## Finding the pressure at which La2AlFeO6 (P4/mmm) reaches a wanted mean nearest-neighbour distance

For La2AlFeO6 (P4/mmm), we ask which pressure gives a mean nearest-neighbour distance of 2.003 Å, with a tolerance of 0.003 Å, and answer it with PET-OMat-S runs in UPET. Runs can be performed at 0, 5, 10 and 20 GPa, but not at any intermediate setting.

We start at 10 GPa, which gives 2.030 Å. The result so far is too high. Since pressure usually brings the atoms closer together, we move to 20 GPa, which gives 2.004 Å. This lies within the tolerance, which completes the search.